Using MACE-MPA-0 in MACE, we calculate the elastic constant C11 of candidates from a set of 14 crystals of space group I4mm, one at a time, until one lies within 10.0 GPa of 144.1 GPa.

We start from the volume per atom of each candidate, which earlier calculations provide. The table shows the values.

```
candidate   volume per atom (Å³)
Ni4SiGe3                   12.80
Pd4SiGe3                   15.50
ZrTi3VN5                   10.11
Ti2CoCu3W2                 13.95
LaGdCuO4                   13.79
CoCuPt                     13.11
Al2NiCuRu                  13.01
CeGaNi2As                  16.74
NiCuSn                     14.83
AlBiTeO2                   18.72
ZrTi3TaN5                  10.48
MnFeCo                     11.19
AlCoAg                     14.05
GdCo2SiGe                  15.57
```

Among crystals of space group I4mm, a larger volume per atom mostly goes with a lower elastic constant C11, according to earlier results. That helps us decide which candidate to try. The search begins with AlBiTeO2. Its elastic constant C11 is 108.2 GPa. That is too low, so we move to a crystal with a smaller volume per atom: GdCo2SiGe, at 15.57 Å³. It gives 217.4 GPa. From a straight line through the last two results, the target should sit at a volume per atom of about 17.68 Å³. CeGaNi2As, with 16.74 Å³, is the nearest remaining candidate and gives 147.0 GPa. This is the one we were looking for, found after three runs.